The question here is which biaxial strain in the (100) plane brings the density of Sn4TeSeS2 (C2/m) to 5.549 g/cm³ within 0.005 g/cm³. It is answered with PBE calculations in CP2K. At settings other than -0.5, 0, +0.5 and +1 %, no runs could be done.

The first run, at 0 %, gives 5.560 g/cm³. Up to this point the value was too high. It is known that stretching a crystal usually lowers its density, so the search moved to +0.5 % and obtained 5.533 g/cm³. Both 0 % and +0.5 % miss the target of 5.549 g/cm³, one from above and one from below, and no setting lies between them. The closer one is 0 %, which gave 5.560 g/cm³. Drawing a straight line between the two results gives about +0.20 % for the target.